The question addressed is which of 9 crystals that contain manganese has a maximum atomic spin moment of 2.854 μB, within 0.090 μB. The maximum atomic spin moment is calculated one candidate at a time with PBE in ABINIT 10.8.3.

Below, the candidates are listed together with their volume per atom, known from earlier calculations.

<table>
<tr><th>candidate</th><th>volume per atom (Å³)</th></tr>
<tr><td>MnZn (CsCl type)</td><td>13.40</td></tr>
<tr><td>Mn3AlC (Pm-3m)</td><td>11.00</td></tr>
<tr><td>Mn3InC (Pm-3m)</td><td>12.27</td></tr>
<tr><td>MnPtSb (half-Heusler)</td><td>20.28</td></tr>
<tr><td>Mn3GaC (Pm-3m)</td><td>11.07</td></tr>
<tr><td>MgMnO3 (cubic perovskite)</td><td>10.16</td></tr>
<tr><td>MnPtSn (half-Heusler)</td><td>20.19</td></tr>
<tr><td>MnO (rock salt)</td><td>11.04</td></tr>
<tr><td>MnPtAs (half-Heusler)</td><td>18.15</td></tr>
</table>

The selection is guided by a trend seen in earlier results for crystals that contain manganese: where the volume per atom is larger, the maximum atomic spin moment is mostly larger as well. A first calculation was made for MnPtSn, giving 3.687 μB. The last result lies above the target, which points to a crystal with a smaller volume per atom. MnPtAs, at 18.15 Å³, produces 3.686 μB. That is too high, so the next candidate should have a smaller volume per atom: Mn3InC, with a volume per atom of 12.27 Å³. It gives 2.032 μB. To bring the result up, a candidate with a larger volume per atom is needed. The next calculation is for MnZn, with a volume per atom of 13.40 Å³, and gives 2.822 μB. With this result, the crystal sought is identified, and the search is stopped.